Runs with PBE in VASP 6.6.1 determine at which biaxial strain in the (001) plane the in-plane stress of W2MoSi3Ge3 (Cm) equals -7.6 GPa, within 0.7 GPa. Our setup supports runs at -1.5, -0.75, +0.75 and +1.5 % only.

We start at +1.5 % and obtain 6.3 GPa. The current result is too high, and more stretching needs more tensile stress. The next run therefore uses -0.75 % and yields -3.5 GPa. A linear estimate from the last two runs puts the target near -1.69 %. We run at -1.5 %, the closest available setting, and obtain -7.3 GPa. After three runs, the setting -1.5 % gives -7.3 GPa and so meets the target.